The aim is the pressure at which the density of ScAuSn (half-Heusler) comes to 9.6 g/cm³, within 0.1 g/cm³. The runs use PET-OMAD-S in UPET 0.3.1. Calculations are available only at 0, 1.5, 3 and 6 GPa.

A first calculation at 0 GPa returns 9.1 g/cm³. So far the result is too low. Because pressure raises the density, the search moves to 3 GPa. The result there is 9.3 g/cm³. A straight line through the last two runs reaches the target at about 7.5 GPa. The nearest available setting, 6 GPa, gives 9.6 g/cm³. This matches the target within the tolerance. The search ends here, after three runs.